For Ta2NbVO10 (Pm), the pressure is varied until the lattice parameter a comes to 3.950 Å within 0.004 Å, with each run calculated by PBE in VASP 6.6.1. We can run the calculations at 0, 1.5, 3 and 4.5 GPa, and at no other settings.

At 0 GPa, the first result is 3.961 Å. The value so far is too high. Because pressure usually shortens the lattice parameters, the next run uses 3 GPa, which gives 3.926 Å. From the last two runs, a straight line puts the target at about 0.9 GPa. Closest to that is 1.5 GPa, with a result of 3.942 Å. The search ends without a setting that meets the tolerance. Results for the neighbouring settings 0 GPa and 1.5 GPa bracket 3.950 Å, yet both miss it. Closest is 1.5 GPa, with 3.942 Å, and linear interpolation places the target near 0.9 GPa.